# Screening crystals of space group Cmmm for a target formation energy

Question: which of 13 crystals of space group Cmmm has a formation energy of -1.961 eV/atom, within 0.060 eV/atom? The formation energy is calculated for one candidate at a time with PBEsol in VASP. Mean nearest-neighbour distance of each candidate, from earlier calculations:

| candidate | mean nearest-neighbour distance (Å) |
|---|---|
| VGaS4 | 2.32 |
| MnFePdPt | 2.60 |
| LaYRu4Si4 | 2.53 |
| ZrHf2GeO8 | 1.98 |
| Y2MgNiCu | 2.73 |
| Lu2CoRu5B4 | 2.27 |
| HfTi3Se8 | 2.64 |
| Ta2Se5 | 2.49 |
| ScNi4Pt | 2.44 |
| Sn3PbO8 | 2.08 |
| Zr3HfS8 | 2.62 |
| WMoO5 | 1.86 |
| Ba2SrPb3O9 | 2.29 |

Guide for the search: in crystals of space group Cmmm, earlier results pair a larger mean nearest-neighbour distance mostly with a higher formation energy. Starting with Ba2SrPb3O9, the formation energy comes out as -1.761 eV/atom. Since the value is above the target, Lu2CoRu5B4 follows, with its smaller mean nearest-neighbour distance of 2.27 Å. It gives -0.474 eV/atom. Contrary to the expected trend, Lu2CoRu5B4 ends up further from the target. The mean nearest-neighbour distance does not account for everything. A smaller mean nearest-neighbour distance should lower the result. Candidate WMoO5 (1.86 Å) gives -1.921 eV/atom. This crystal is the one sought. Search complete.